Biaxial strain in the (001) plane as a means of setting the volume per atom of Zr2HfTiO8 (Cmmm)

The aim here is to find the biaxial strain in the (001) plane for which Zr2HfTiO8 (Cmmm) has a volume per atom of 11.89 Å³, within 0.02 Å³, using PBE calculations in VASP 6.6.1. Runs are limited to -3, -2, -1 and 0 %, and no intermediate settings are available.

The first run, at 0 %, gives 12.38 Å³.

So far the value is too high. It is known that stretching a crystal usually gives it more volume. The search therefore moves to -1 %, which gives 12.21 Å³.

The last two results define a straight line that meets the target at about -2.9 %. At -3 %, the nearest setting available, the value is 11.89 Å³.

The result is within the tolerance of the target value, so no further runs are needed.